Here the biaxial strain in the (0001) plane is varied until the band gap of Na3TaNb2O9 (P-3m1) comes to 1.76 eV, allowing 0.01 eV either way. Each run is a PBE calculation in GPAW. Only the following settings can be run: 0, +1, +2 and +3 %.

At 0 % the result is 1.82 eV. At an end of the range, the first value was too high. There is nothing further out to try, so the search steps inward to +2 %, where the value is 1.69 eV. A linear estimate based on the last two runs suggests +0.9 %. The closest setting is +1 %, and the calculation there gives 1.76 eV. That counts as a match for the target, and the search is finished after three runs.